Calculations with PBEsol in Quantum ESPRESSO are used to find the biaxial strain in the (0001) plane that gives NaScO2 (R-3m) a lattice thermal conductivity at 300 K of 10.05 W/(m K), with a tolerance of 0.20 W/(m K). Runs are available at -1, 0, +1 and +2 % and at no intermediate or further settings.

A first run at 0 % results in 11.68 W/(m K). The first value exceeds the target. To find which way to go, +2 % is tried next, which gives 8.67 W/(m K). Drawing a straight line through the last two points puts the target near +1.1 %. The run at +1 %, the nearest available setting, gives 10.12 W/(m K). Since this is close enough to 10.05 W/(m K), the search is complete.